The share of Br replaced by Cl required for a chosen density in CsSnBr3 (Pnma)

The problem is to find the share of Br replaced by Cl at which the density of CsSnBr3 (Pnma) reaches 4.496 g/cm³, within 0.020 g/cm³. Calculations with PBEsol in GPAW are used to answer it. Only the settings 0, 16.7, 58.3, 91.7 and 100 % may be used for runs. Intermediate values are not accessible.

The first run, at 58.3 %, gives 4.173 g/cm³.
Because the value is too low and its dependence on the setting is not yet known, a second run follows at 91.7 %. It gives 3.928 g/cm³.
A straight line through the last two runs reaches the target at about 14.3 %. The nearest available setting is 16.7 %, which gives 4.442 g/cm³.
The last step went in the right direction but not far enough, so we go further, to 0 %. This gives 4.564 g/cm³.
We conclude that the target of 4.496 g/cm³ cannot be met with the available settings. It falls between the results for 0 % and 16.7 %, neighbours in the list, and both miss the tolerance. The closest result, 4.442 g/cm³, belongs to 16.7 %. A linear fit between the two points reaches the target at about 9.3 %.

The table that follows records each of the preceding runs, listed in the order in which they were carried out.

| share replaced (%) | density (g/cm³) |
|---|---|
| 58.3 | 4.173 |
| 91.7 | 3.928 |
| 16.7 | 4.442 |
| 0 | 4.564 |